# Pt (hcp): strain along [0001] under uniaxial stress required for a target uniaxial stress

Question: at which strain along [0001] under uniaxial stress does the uniaxial stress of Pt (hcp) reach 2.0 GPa, within 0.4 GPa? Answered by calculations with PBEsol in VASP. Runs can be set up at -1.5, -0.75, +0.75 and +1.5 %. Intermediate settings are not possible.

The first calculation, at −0.75 %, yields −2.2 GPa. Value too low at this point. Because more stretching needs more tensile stress, the correction points toward +0.75 %. Run at +0.75 %: 2.2 GPa. The target was 2.0 GPa, and this result is within tolerance. Done.